### Selecting among crystals that contain magnesium by their effective electron mass

This page records a search among 13 crystals that contain magnesium for an effective electron mass of 0.312 mₑ (tolerance 0.010 mₑ). Each candidate was calculated individually with PBEsol as implemented in GPAW. Before these calculations, all structures were relaxed with PBE.

For each candidate, the band gap has already been calculated. These values are collected below.

```
candidate,band gap (eV)
MgZn2HgTe4 (P-4m2),0.6
MgZn2CdTe4 (P3m1),0.9
MgZnCd8Se10 (Pm),0.5
MgZnCd2Te4 (I-4),1.0
Mg4ZnO5 (I4/m),3.1
LiMgP (Pnma),0.5
CsMgCl3 (P6_3/mmc),5.0
MgGa2Se4 (I-42m),1.0
MgZnGa4O8 (F-43m),2.6
Mg2TiSiO6 (R3),3.4
Mg4SiGeO8 (P3m1),3.7
Mg2Cd2TeSe3 (Pmm2),0.9
MgCd3Te2Se2 (P3m1),0.3
```

In earlier results for crystals that contain magnesium, crystals with a larger band gap have mostly shown a larger effective electron mass. This observation is used to choose among the candidates.

The first candidate is MgZnGa4O8, whose effective electron mass comes out as 0.239 mₑ. The next candidate is Mg4ZnO5, selected for its larger band gap of 3.1 eV, since the previous value was too low. Its result is 0.315 mₑ. This is the crystal that was looked for, and the search concludes after two runs.